We want the biaxial strain in the (110) plane at which AlGaCdS4 (I-4) has a density of 3.75 g/cm³, with a tolerance of 0.01 g/cm³. Each run is a PBEsol calculation in GPAW 26.7.0. For this question, the set of allowed settings is fixed: -3, -2, -1 and 0 %.

At 0 %, the first run gives 3.60 g/cm³. The next run uses −1 % and gives 3.65 g/cm³. This choice follows from two facts: the value so far is too low, and stretching a crystal usually lowers its density. A straight line through the last two runs reaches the target at about −3.0 %. The nearest available setting is −3 %, and it gives 3.75 g/cm³. This result is within the tolerance, and the search ends after three runs.